**Which of the crystals of three elements has the wanted band gap**

There are 10 crystals of three elements to choose from. We want one whose band gap is 5.06 eV, within 0.10 eV, and we calculate one candidate at a time with mBJ in VASP. The crystal structures were relaxed beforehand with PBE, a different method from the one used for these values. The mean atomic mass of every candidate is known beforehand and is shown below.

| candidate | mean atomic mass (u) |
|---|---|
| ScAl5N6 (P31m) | 21.99 |
| HfSn3O8 (Pm) | 55.22 |
| GaInSb2 (R3m) | 107.02 |
| MgZn4O5 (R3m) | 36.58 |
| KBiO3 (R-3) | 59.21 |
| LiAgCl2 (P4/mmm) | 46.43 |
| SnS2O6 (Pa-3) | 30.98 |
| InPS3 (Immm) | 48.39 |
| Ga2AsP (P-4m2) | 61.34 |
| Lu3NbO7 (Cmcm) | 66.35 |

We can make use of earlier results for crystals of three elements. In those, the mean atomic mass and the band gap mostly move in opposite directions, so a higher mean atomic mass points to a smaller band gap. Our first calculation is for SnS2O6. The band gap is 3.90 eV. Too low. To bring the value up, we move to a lower mean atomic mass. The next candidate is ScAl5N6 with 21.99 u, and it gives 4.99 eV. That value is near enough to the target, and we stop here with this crystal.